Which of 11 crystals of space group Cm has a Debye temperature of 185.29 K, within 10.00 K? You calculate the Debye temperature for one candidate at a time with SevenNet-l3i5 in SevenNet 0.13.0.

For each candidate we already know the mean nearest-neighbour distance from previous calculations, as the table shows.

```
candidate      mean nearest-neighbour distance (Å)
AlGa5AsN5                                     1.99
Al3GaIn2As3N3                                 2.10
Ga4InSb5                                      2.70
AlGa5SbN5                                     1.99
AlGa5PN5                                      1.98
Ge5Te3SeS                                     2.67
Mg2Cd2SeS3                                    2.51
Al5NiCu                                       2.53
MgZn6CdO8                                     2.01
Zn6Al3GaO12                                   1.95
NbVW2                                         2.69
```

We pick candidates with a simple rule that holds for crystals of space group Cm: a larger mean nearest-neighbour distance usually comes with a lower Debye temperature.

Al5NiCu comes first, with a Debye temperature of 396.86 K. The value is too high. Next is Ga4InSb5, whose mean nearest-neighbour distance of 2.70 Å is larger, and the result is 183.23 K. That matches the target of 185.29 K, and the search ends after two runs.